Which of 12 crystals that contain boron reaches a band gap of 2.0 eV within 0.2 eV? I address this with LDA calculations in Quantum ESPRESSO 7.5, one candidate after another. For the crystal structures, I relied on a prior relaxation performed with PBE.

The mean atomic mass is already known for every candidate and is listed below.

| candidate | structure | mean atomic mass (u) |
|---|---|---|
| Y2Al3BN6 | P3m1 | 29 |
| InBO3 | R-3c | 35 |
| NbReB | Fmmm | 97 |
| BN | wurtzite | 12 |
| B3As2N | P3m1 | 33 |
| B3PN2 | Cmc2_1 | 15 |
| AlInBN3 | P3m1 | 32 |
| FePt3B2 | Fmm2 | 110 |
| CoPdB2 | Pmn2_1 | 47 |
| MgTiB4 | Immm | 19 |
| Al2BN3 | Cmc2_1 | 18 |
| GaBO3 | R-3c | 26 |

Since earlier results for crystals that contain boron mostly pair a higher mean atomic mass with a smaller band gap, I use the mean atomic mass to pick which candidate to try.

I begin with AlInBN3 and find a band gap of 0.2 eV.

The result falls short of the target. I therefore choose BN, whose mean atomic mass is lower at 12 u, and obtain 5.0 eV.

Following a straight line through the last two results, the target should lie near a mean atomic mass of 24 u. The closest remaining candidate, GaBO3 at 26 u, gives 3.7 eV.

Too high. A crystal with a higher mean atomic mass comes next, namely Y2Al3BN6 at 29 u, which gives 1.9 eV.

I therefore take this crystal as the one I was looking for, since its result meets the target within the tolerance. In total I made four runs.